The question here is at which biaxial strain in the plane normal to [001] the shortest interatomic distance of Mg2Ge (antifluorite) reaches 2.813 Å, within 0.003 Å. We answer it with PBE calculations in the unnamed code. The set of settings that can be run is fixed to -3, -2.5, -2, -1.5, -1, -0.5, 0, +0.5, +1, +1.5, +2 and +2.5 %.

To begin, we calculate at −3 %. The result is 2.737 Å.
We know that stretching a crystal usually moves its atoms apart. With the current value too low, the workflow steps to −1.5 % and obtains 2.758 Å.
A straight line through the last two runs reaches the target at about +2.43 %. The nearest available setting is +2.5 %, which gives 2.818 Å.
Going by a straight line through the two latest results, the target should be at roughly +2.17 %. So we take +2 %, the nearest available, and obtain 2.811 Å.
That is close enough to 2.813 Å, and the search ends after four runs.